Tuning the in-plane stress of FeNi3Pt (I4mm) by biaxial strain in the (001) plane

For FeNi3Pt (I4mm), the question is which biaxial strain in the (001) plane gives an in-plane stress of -2.51 GPa, with a tolerance of 0.40 GPa. The runs use PET-OMat-S in UPET 0.3.1. Calculations are available only at -2, -1, +1 and +2 %.

Starting at +2 %, the result is 3.43 GPa.

So far the value is too high. It is known that more stretching needs more tensile stress, and this points to -1 % as the next setting. The calculation there gives -2.25 GPa. That is close enough to the target of -2.51 GPa, and the search stops here.